This search goes through 13 crystals of three elements looking for a longitudinal speed of sound of 7.528 km/s within 0.200 km/s. The longitudinal speed of sound of each candidate comes from a separate GFN1-xTB calculation in tblite.

From earlier calculations, the volume per atom of every candidate is already known:

```
candidate           volume per atom (Å³)
Al4As3P (P-4m2)                     21.6
Ga4SbAs3 (Pmm2)                     25.3
SiGe2Sn3 (P3m1)                     28.0
In5AsP4 (Imm2)                      26.9
Ti3CN2 (Cmcm)                        9.4
TaSi5C6 (P31m)                      11.8
Si5SnC6 (C2)                        11.5
Si3Ge6Sn5 (R3m)                     26.7
Ti4MoN3 (P6_3/mmc)                  11.5
Ga5SbAs4 (Imm2)                     25.0
Ti4GeC3 (P-43m)                     15.0
Si4Ge5Sn (Cm)                       23.9
GeSnC12 (R3m)                        7.5
```

For crystals of three elements, earlier calculations suggest that as volume per atom rises, longitudinal speed of sound tends to fall. The choice of the next candidate follows this trend. The first candidate is Ga5SbAs4, and its longitudinal speed of sound comes out at 4.264 km/s. Too low, so we pick a candidate with a smaller volume per atom. TaSi5C6 has 11.8 Å³ and gives 8.001 km/s. The last two results, joined by a straight line, point to a volume per atom near 13.5 Å³. Running Ti4GeC3, whose volume per atom of 15.0 Å³ is the nearest among those left, gives 5.744 km/s. Summary of the search: the results so far, together with the rule that steered it, place the wanted volume per atom between 11.8 Å³ and 15.0 Å³. None of the candidates left untried falls within those bounds, so the search ends with no match. The closest value came from TaSi5C6, at 8.001 km/s.